The task is to find, among 12 crystals that contain aluminium, a crystal with an estimated Vickers hardness of 5.14 GPa, within 0.20 GPa. Candidates are calculated one after another with PET-MAD-S 1.6 in UPET. For each candidate, the mean nearest-neighbour distance has already been calculated. These values are collected in the following table.

| candidate | structure | mean nearest-neighbour distance (Å) |
|---|---|---|
| Al3In3Sb4As2 | P3m1 | 2.618 |
| Al3In3Sb2AsP3 | Amm2 | 2.509 |
| Al2GaSb2As | I-4m2 | 2.578 |
| Al2GaIn2P5 | Cm | 2.401 |
| Al4GaP5 | I-4 | 2.368 |
| Al7Sb6As | R3m | 2.628 |
| Al2InAs3 | P3m1 | 2.482 |
| AlGa5As4P2 | Pmm2 | 2.415 |
| Al3B2As3P2 | R3m | 2.197 |
| AlGa2N3 | I-4m2 | 1.920 |
| Al5In2As5P2 | R3m | 2.448 |
| AlInAs2 | P3m1 | 2.502 |

In earlier results for crystals that contain aluminium, the mean nearest-neighbour distance and the estimated Vickers hardness mostly move in opposite directions: a larger mean nearest-neighbour distance goes with a lower estimated Vickers hardness. This is used to select the next candidate.

The first candidate is Al3In3Sb4As2, and its estimated Vickers hardness comes out as 3.71 GPa.

Since the value lies below the target, Al3In3Sb2AsP3 follows, with its smaller mean nearest-neighbour distance of 2.509 Å. It yields 4.77 GPa.

A straight line through the last two results puts the target at a mean nearest-neighbour distance of about 2.471 Å. Of the remaining candidates, Al2InAs3 comes nearest (2.482 Å), and it gives 5.10 GPa.

With this value the target of 5.14 GPa is met within the tolerance, and this crystal is taken as the one sought.